Which of 10 crystals of space group C2/m has a maximum zone-centre phonon frequency without LO shift of 310.84 cm⁻¹, within 20.00 cm⁻¹? The maximum zone-centre phonon frequency without LO shift is calculated for one candidate at a time, with SevenNet-0 in SevenNet.

The mean atomic mass is already available for each candidate. It is shown in the table.

| candidate | mean atomic mass (u) |
|---|---|
| Sc2AlCu3O6 | 33.6 |
| Fe4Ni3Pt | 74.3 |
| HfTi2Nb3N6 | 53.1 |
| Sn2Te2SeS | 100.6 |
| MgZnGeSe4 | 68.3 |
| Si2GeSnO8 | 31.3 |
| La2AlBiO6 | 61.0 |
| Y6ScAlN8 | 44.8 |
| Zr4CN3 | 52.4 |
| La4SiO8 | 54.7 |

The search was guided by earlier results for crystals of space group C2/m. In these, the maximum zone-centre phonon frequency without LO shift is mostly lower where the mean atomic mass is higher.

1. First, Sc2AlCu3O6 is tried. It gives a maximum zone-centre phonon frequency without LO shift of 680.49 cm⁻¹.
2. The value is too high. The search moves to a higher mean atomic mass. MgZnGeSe4, with 68.3 u, gives 317.69 cm⁻¹.

The crystal meets the condition. The search took two runs.